Determination of the biaxial strain in the (0001) plane at which In2Ni3Au (P6/mmm) attains a target density

Target: a density of 10.265 g/cm³ (tolerance 0.020 g/cm³) for In2Ni3Au (P6/mmm), adjusted through the biaxial strain in the (0001) plane. Method: PBEsol, CP2K 2026.2. Calculations are available only at -2.4, -1.6, -0.8 and 0 %.

At −2.4 %, the first calculation yields 10.504 g/cm³.
Because stretching a crystal usually lowers its density and the present value is too high, setting −0.8 % was taken next. It gave 10.272 g/cm³.
This is within the tolerance, and the search ends after two runs.